The aim is to find, by calculation with r2SCAN in VASP, the strain along [100] under uniaxial stress for which the volume per atom of LaLu2YO6 (Pm) equals 13.996 Å³ within 0.010 Å³. Calculations are available at -2, -1, 0, +1 and +2 % and at no other settings.

Starting at 0 % gives a value of 13.923 Å³.

So far the result is too low. It is known that stretching a crystal usually gives it more volume, and this points the search toward +1 %. The value there is 13.990 Å³.

Since this falls within the tolerance, the search is complete.